Search for the biaxial strain in the (001) plane at which Al8Cu3Rh (C2) reaches a given strain normal to the plane

Task: find the biaxial strain in the (001) plane at which the strain normal to the plane of Al8Cu3Rh (C2) reaches -1.403 %, within 0.300 %. Each run calculates the strain normal to the plane with MACE-MPA-0 in MACE 0.3.16. Only the settings -2.4, -1.2, +1.2 and +2.4 % are available for runs.

Run 1 at -2.4 %: 2.689 %. So far the value is too high. Given that a crystal that is stretched in a plane usually gets thinner across it, -1.2 % is run next and produces 1.317 %. The linear estimate from the last two runs is about +1.2 %. The next run uses the nearest available setting, +1.2 %, and gives -1.279 %. This meets the target -1.403 % within the tolerance. The search ends here, after three runs.